# Matching a set density among crystals with the Heusler structure that contain mercury

Among 10 crystals with the Heusler structure that contain mercury, one with a density of 9.2 g/cm³, within 0.2 g/cm³, is sought. Each candidate gets its own PBE calculation in VASP 6.6.1.

The table gives the mean atomic mass of each candidate, known in advance.

\begin{tabular}{lr}
\hline
candidate & mean atomic mass (u) \\
\hline
LiMg2Hg & 64.03 \\
Y2ZnHg & 110.95 \\
La2ZnHg & 135.95 \\
CdFe2Hg & 106.17 \\
Li2MgHg & 59.69 \\
Eu2AlHg & 132.87 \\
LuMgHg2 & 150.11 \\
Eu2InHg & 154.83 \\
LiErHg2 & 143.84 \\
Eu2HgBi & 178.37 \\
\hline
\end{tabular}

For crystals with the Heusler structure that contain mercury, earlier calculations found a higher density mostly where the mean atomic mass is higher. The next candidate is picked on that basis. The search begins with Li2MgHg, whose density is 5.5 g/cm³. To raise the result, the next crystal has a higher mean atomic mass: Eu2AlHg, at 132.87 u. Its calculation gives 7.8 g/cm³. A linear estimate from the last two results points to a mean atomic mass near 177.41 u. The closest remaining candidate is Eu2HgBi, at 178.37 u, which gives 9.5 g/cm³. Since the value is too high, Eu2InHg is tried next for its lower mean atomic mass of 154.83 u. It gives 8.5 g/cm³. Search closed without a match. The results so far and the search rule put the wanted mean atomic mass between 154.83 u and 178.37 u, but no untried candidate falls in that range. Closest: Eu2HgBi, at 9.5 g/cm³.